This entry determines the strain along [1-100] under uniaxial stress at which SrAl2GaSi (P-3m1) attains a uniaxial stress of -1.15 GPa, within a tolerance of 0.10 GPa. The calculations use r2SCAN and were run in the unnamed plane-wave code. Only the settings -2, -1, +1 and +2 % are accessible to calculation.

At +1 %, the starting point, the result is 0.64 GPa.

The value obtained so far is too high. Since more stretching needs more tensile stress, the next run is made at -2 %, which gives -1.21 GPa. This value lies within the tolerance, so no further runs are needed.